Question: which of these 12 crystals of space group R3c reaches a minimum direct gap of 0.872 eV, within 0.090 eV? I answer it by calculating candidates one by one with PBE in GPAW. The geometries come from a prior relaxation with PBEsol.

Below is the mean atomic mass of every candidate, known before the search.

| candidate | mean atomic mass (u) |
|---|---|
| ScInO3 | 41.6 |
| BiFeO3 | 62.6 |
| Au3AsS3 | 108.9 |
| ZnGeO3 | 37.2 |
| MgTiO3 | 24.0 |
| NaNbO3 | 32.8 |
| Na3SbS3 | 41.0 |
| Cu3AsS3 | 51.7 |
| ScAlO3 | 24.0 |
| MgSnO3 | 38.2 |
| Na3AsS3 | 34.3 |
| Ag3AsS3 | 70.7 |

Among crystals of space group R3c, a higher mean atomic mass has mostly gone with a smaller minimum direct gap in earlier results, and this guides my choice. My first choice is Cu3AsS3, which gives 1.374 eV. To bring the value down I need a higher mean atomic mass, so I calculate BiFeO3 (62.6 u) and find 0.924 eV. This is the crystal I was looking for, found after two runs.